A target density among crystals of space group Pnma

The aim is a crystal with a density of 3.311 g/cm³, within 0.100 g/cm³, chosen from 11 crystals of space group Pnma. Candidates are calculated one by one with r2SCAN+rVV10 in VASP.

The following table gives the mean atomic mass of the candidates, which is known beforehand.

```
candidate  mean atomic mass (u)
SnBr2                     92.84
SbSI                      93.57
ZrO2                      41.07
GeTe                     100.11
GeSe                      75.80
Se2C                      56.65
Sb2Se3                    96.09
SnI2                     124.17
BiSI                     122.65
HgSe                     139.78
AlGaO3                    28.94
```

Among crystals of space group Pnma, a higher mean atomic mass has mostly gone with a higher density in earlier results, so I let that steer the search.

To begin, I calculate SbSI and obtain a density of 5.156 g/cm³. The result is too high. The next candidate should have a lower mean atomic mass, so I take Se2C, with 56.65 u, and obtain 3.276 g/cm³. That is within the tolerance, so this is the crystal I was looking for.